Searching among crystals of space group R-3m for a crystal with a chosen Debye temperature

Which of 11 crystals of space group R-3m has a Debye temperature of 327.27 K, to within 20.00 K? The Debye temperature is calculated for one candidate after another with PBEsol in VASP 6.6.1.

From earlier calculations, volume per atom is already known for each candidate:

```
candidate	volume per atom (Å³)
KICl2	31.369
HfSi5N8	9.161
LiPd	13.495
AuPt	15.924
NaPt2S3	20.315
NiCu	10.769
CsBiTe2	39.732
Lu2ZrB6	10.600
Zr2CN	12.299
GaIn3H12	15.546
MgPd	16.059
```

For crystals of space group R-3m, earlier results indicate that Debye temperature mostly falls where volume per atom is larger. The search uses this to pick candidates.

The first candidate is MgPd, with a Debye temperature of 282.10 K. Too low. Next is LiPd, whose volume per atom of 13.495 Å³ is smaller, with a result of 325.10 K. This crystal is the one that was looked for, and the search ends here.